**Which strain along a shortest lattice vector under uniaxial stress gives the wanted minimum direct gap for Bi2Sb2Te5Se (single layer)**

This search looks for the strain along a shortest lattice vector under uniaxial stress that gives Bi2Sb2Te5Se (single layer) a minimum direct gap of 0.90 eV. The tolerance is 0.01 eV. Each run uses PBEsol in VASP 6.6.1. Only 0, +0.75, +1.5 and +3 % can be used. Other settings are not available for runs.

The first run is at 0 %. It gives 0.97 eV. Run one sat at the edge of the available settings. It came out too high. The remaining candidates all lie on one side. Next is +0.75 %. Its value is 0.93 eV. A straight line through the last two runs reaches the target at about +1.31 %. The nearest available setting is +1.5 %. It gives 0.89 eV. This lies within the tolerance. The search took three runs.